For Sr3BiAs (Pm-3m), the pressure giving a lattice parameter a of 5.7951 Å within 0.0100 Å is sought through PBE calculations in GPAW. Within this study, simulations are restricted to 0, 1.5, 3 and 4.5 GPa.

At 0 GPa, the initial calculation yields 5.8816 Å.

The value so far is too high. Since pressure usually shortens the lattice parameters, the next run uses 1.5 GPa and gives 5.7889 Å.

This lies within the tolerance of the target, so the search ends after two runs.